Sought: the biaxial strain in the (0001) plane at which the minimum direct gap of MgS (wurtzite) reaches 3.439 eV, within 0.020 eV. This is answered by calculations with PBEsol in VASP. The available settings are limited to -1.6, -0.8, 0, +0.8 and +1.6 %.

At 0 %, the first result is 3.314 eV. The result falls short of the target. To learn the direction, a second run is made at -0.8 %. It gives 3.411 eV.

The step went the right way and fell short, so -1.6 % is tried next. It gives 3.451 eV. The target is reached within the tolerance, and the search is stopped. Exactly 3.439 eV would be expected at about -1.360 %, interpolating between runs.